At which share of Ca replaced by Cd does the volume per atom of CaCN2 (R-3m) reach 13.12 Å³, to within 0.06 Å³? We answer this with PBEsol calculations in VASP. Keep in mind that runs can be done only at 0, 33.3, 66.7 and 100 %.

At 0 %, the first result is 14.31 Å³.

Since the first run already used a setting at the edge of the range and gave too high a value, only one direction is left. The run with 66.7 % gives 13.46 Å³.

A straight line through the two latest results hits the target at about 93 %. The closest setting is 100 %, with a result of 13.11 Å³.

At 100 %, the result of 13.11 Å³ meets the target of 13.12 Å³, after three runs.